We search 16 point defects in crystals that contain scandium for a defect formation energy of 2.91 eV, within 0.30 eV. Each candidate is calculated in turn with PBE in VASP.

The outward shift of the neighbours of each candidate is known from earlier calculations. The values are listed below.

| candidate | crystal structure | defect | mean outward shift of neighbours (Å) |
|---|---|---|---|
| ScGa3O6 | R3 | Ga vacancy (site 3 of 3), cell of 39 atoms | 0.20 |
| YSc2Al2N5 | C2/m | Al vacancy, cell of 29 atoms | 0.21 |
| ScSb | rock salt | Sc vacancy, cell of 31 atoms | -0.04 |
| ScInO3 | R32 | Sc vacancy, cell of 39 atoms | 0.23 |
| ScAlGa2O6 | R3 | Ga-on-Al antisite, cell of 40 atoms | 0.06 |
| Sc5InN6 | P2/m | Sc vacancy (site 1 of 3), cell of 23 atoms | 0.14 |
| ScInN2 | R-3m | In vacancy, cell of 31 atoms | 0.12 |
| Sc2PBr3 | P4/mmm | Sc vacancy, cell of 23 atoms | 0.07 |
| YSc3In2N6 | Pmm2 | N vacancy (site 5 of 6), cell of 23 atoms | 0.01 |
| Sc4In3N7 | R-3m | In vacancy (site 2 of 2), cell of 41 atoms | 0.17 |
| ScVSi2S2 | P4mm | V vacancy, cell of 23 atoms | 0.03 |
| ScGaInN3 | P3m1 | In-on-Ga antisite, cell of 24 atoms | 0.14 |
| ScAlGa2N4 | P3m1 | Ga-on-Sc antisite, cell of 32 atoms | -0.08 |
| ScV4N5 | P4/mmm | V vacancy, cell of 29 atoms | 0.10 |
| ScP | rock salt | P vacancy, cell of 31 atoms | 0.08 |
| Sc3In2N5 | C2/m | Sc vacancy (site 1 of 2), cell of 29 atoms | 0.17 |

Earlier results for point defects in crystals that contain scandium show that those with a larger outward shift of the neighbours mostly have a higher defect formation energy. This guides the choice of candidate.

For the Sc vacancy in Sc5InN6, the first candidate, the defect formation energy is 9.20 eV. Too high. The next candidate should have a smaller outward shift of the neighbours. The N vacancy in YSc3In2N6, at 0.01 Å, gives 2.14 eV. A linear estimate from the last two results points to an outward shift of the neighbours near 0.02 Å. The closest remaining candidate is the V vacancy in ScVSi2S2 (0.03 Å). Its result is 2.03 eV. The calculation for the V vacancy in ScVSi2S2 moved away from the target. So the rule based on the outward shift of the neighbours does not always hold. The search proceeds. Since the result is too low, the Ga-on-Al antisite in ScAlGa2O6 comes next. Its outward shift of the neighbours of 0.06 Å is larger. The calculation gives 2.97 eV. This crystal meets the target of 2.91 eV. No more candidates need testing.